Search over pressure for a target mean nearest-neighbour distance in In3Ag2Au3Pd4 (P-3m1)

Calculations with r2SCAN in VASP were used to determine at which pressure the mean nearest-neighbour distance of In3Ag2Au3Pd4 (P-3m1) comes to 2.721 Å, within 0.002 Å. Runs are available at 0, 3, 6, 9 and 12 GPa and at no other settings, which means the setting in question can only be one of these.

A first calculation at 0 GPa yields 2.770 Å.

It is known that pressure usually brings the atoms closer together. With the current value too high, this pointed the search toward 6 GPa, and the run there gave 2.741 Å.

A linear estimate from the last two results places the target near 10.1 GPa. The closest setting available is 9 GPa, where the value is 2.728 Å.

A straight line through the last two runs reaches the target at about 10.6 GPa, so the nearest available setting, 12 GPa, is taken next and gives 2.717 Å.

The settings 9 GPa and 12 GPa sit next to each other and their results enclose 2.721 Å, but both fall outside the tolerance. Of the two, 12 GPa comes closest, at 2.717 Å. A straight line drawn between the results meets the target at roughly 10.9 GPa.